## Search over biaxial strain in the (001) plane for a target volume per atom in Si2P2O (Cmc2_1)

For Si2P2O (Cmc2_1), we vary the biaxial strain in the (001) plane until the volume per atom matches 18.660 Å³ within 0.070 Å³. All runs use PBE in GPAW. The available settings are limited to -2, -1, 0, +1 and +2 %.

The search begins at 0 %, which gives 19.019 Å³. The current value is too high. Since stretching a crystal usually gives it more volume, the next run uses -1 % and gives 18.670 Å³. This satisfies the tolerance, and the search concludes.